**Crystals that contain cadmium with a prescribed band gap**

Which of the 11 crystals that contain cadmium has a band gap of 0.698 eV, within 0.040 eV, is found by calculating candidates in turn with LDA in SIESTA.

For each candidate, the formation energy is already available from previous calculations:

```
candidate       structure  formation energy (eV/atom)
CdHgTeSe             P3m1                     -0.2408
LiCd7               P-6m2                     -0.0622
CdPbSe2                Cm                     -0.5530
CdHgS2                R3m                     -0.5325
Zn2Cd2TeSe3           R3m                     -0.4504
Cd2Pt        antifluorite                     -0.1331
CdS             NiAs type                     -0.6072
CdTiO3               Pnma                     -2.7075
CdPbS2                R3m                     -0.5494
Cd2HgSe3             P3m1                     -0.3812
MgZn2CdO4            Amm2                     -1.8832
```

Among crystals that contain cadmium, a higher formation energy has mostly gone with a smaller band gap in earlier results. The search uses this as a guide.

The search begins with CdTiO3, which gives 2.205 eV.

The last result is too high, so the next candidate has a higher formation energy: CdS, with -0.6072 eV/atom. It gives 0.716 eV.

This crystal meets the target 0.698 eV within the tolerance, so it is the one sought. The search ends after two runs.